Finding the share of Bi replaced by Sb that gives YBi2BrO4 (P4/mmm) a chosen band gap

We want to find the share of Bi replaced by Sb at which YBi2BrO4 (P4/mmm) has a band gap of 1.15 eV, within 0.03 eV. To find it, we use calculations with LDA, carried out in VASP. Before these calculations, the structures had been relaxed with another method, PBEsol. Calculations are available only at the following settings: 0, 25, 50, 75 and 100 %.

The first run, at 50 %, gives 0.79 eV.

This is too low, and a single run does not show which way to go. So a second run is made at 0 %. It gives 1.17 eV.

This lies close enough to the target, and we stop here.